Target mean nearest-neighbour distance within a set of crystals that contain magnesium

Goal: find which of 10 crystals that contain magnesium has a mean nearest-neighbour distance of 2.0404 Å, within 0.0300 Å. Candidates are calculated one at a time with MACE-MPA-0+D3(BJ) in MACE 0.3.16. The candidates and their known mean atomic masses are listed below.

| candidate | structure | mean atomic mass (u) |
|---|---|---|
| MgSn5O6 | Cm | 59.49 |
| MgHf2O5 | Cmcm | 57.66 |
| CaMg2ZnCd2O6 | Cm | 39.57 |
| MgCl2 | CdI2 type | 31.74 |
| MgZn3O4 | Cm | 35.56 |
| Mg4NbAlO8 | I-4 | 24.65 |
| MgZnFeH6 | F-43m | 16.84 |
| Mg3ZnO4 | C2/m | 25.29 |
| Mg2Zn2SeS3 | Cm | 44.32 |
| Mg2ZnCdSe4 | C2/m | 67.79 |

In earlier results for crystals that contain magnesium, the mean nearest-neighbour distance is mostly larger where the mean atomic mass is higher. This is used to pick candidates.

MgZnFeH6 comes first and gives 1.6968 Å.

Below target. The next candidate, MgZn3O4, has a higher mean atomic mass of 35.56 u and gives 1.9790 Å.

Linear estimate from the last two results: mean atomic mass about 39.63 u. Nearest remaining: CaMg2ZnCd2O6, with 39.57 u, giving 2.0354 Å.

That matches the target of 2.0404 Å, so this crystal is the one sought. The search ends after three runs.